A wanted elastic constant C11 and where to find it among crystals of four elements

Using MACE-MPA-0+D3(BJ) in MACE, we calculate the elastic constant C11 of 15 crystals of four elements one at a time until we find one that reaches 317.80 GPa within 10.00 GPa.

Before starting, we list the formation energy of each candidate, which is known from earlier calculations.

```
candidate,structure,formation energy (eV/atom)
ScBiTeO2,I4mm,-1.9911
YSc3AlN5,R3m,-1.8360
ScZnAlO4,R3m,-2.6673
Cu2HgSiSe4,I-4,-0.2535
YSc3GaN5,R3m,-1.6408
NbAu3Te3Se,R3m,-0.1940
ScAlIn2N4,P-42m,-0.7914
SiGeSn2O8,I-4,-2.0591
Ba2HfTiO6,P4/mmm,-3.4588
GePbAsP,R3m,0.1411
ScBiSeO2,I4mm,-2.0967
AlGaInSb3,P3m1,-0.0662
Li2SnTeO6,R3,-1.8142
Mg4HfSiO8,F-43m,-3.0709
Lu2YGaO6,P-6m2,-3.3357
```

Earlier results for crystals of four elements show that those with a higher formation energy mostly have a lower elastic constant C11, and this guides our choice among the candidates. We start with AlGaInSb3, whose elastic constant C11 comes out as 87.10 GPa. As the last result is too low, we pick ScZnAlO4, whose formation energy of −2.6673 eV/atom is lower, and find 202.35 GPa. To raise the result, a candidate with a lower formation energy is selected: Ba2HfTiO6 (−3.4588 eV/atom), giving 312.61 GPa. Since this is within the tolerance of the target, this crystal is the one we were looking for.